Which of the 12 crystals with the rock-salt structure reaches a linear thermal expansion coefficient at 300 K of 41.4 ×10⁻⁶/K, within 0.5 ×10⁻⁶/K? To answer this, LDA calculations in VASP 6.6.1 are run for one candidate at a time.

From earlier calculations, the shear moduli of the candidates are as follows.

| candidate | shear modulus (GPa) |
|---|---|
| SrSe | 31.43 |
| BaSe | 24.18 |
| CaSe | 37.59 |
| LiI | 17.19 |
| AlN | 239.58 |
| ScN | 175.41 |
| SnSe | 32.19 |
| CaO | 88.51 |
| TaC | 235.72 |
| SrS | 36.96 |
| PbSe | 31.68 |
| ScSe | 48.70 |

The choice draws on earlier results for crystals with the rock-salt structure: those with a higher shear modulus mostly show a smaller linear thermal expansion coefficient at 300 K.

For BaSe, the first candidate, the linear thermal expansion coefficient at 300 K comes out as 12.6 ×10⁻⁶/K. This is too low, so a crystal with a lower shear modulus is next: LiI, with 17.19 GPa. It gives 41.6 ×10⁻⁶/K. This meets the target: LiI gives 41.6 ×10⁻⁶/K, after two runs in all.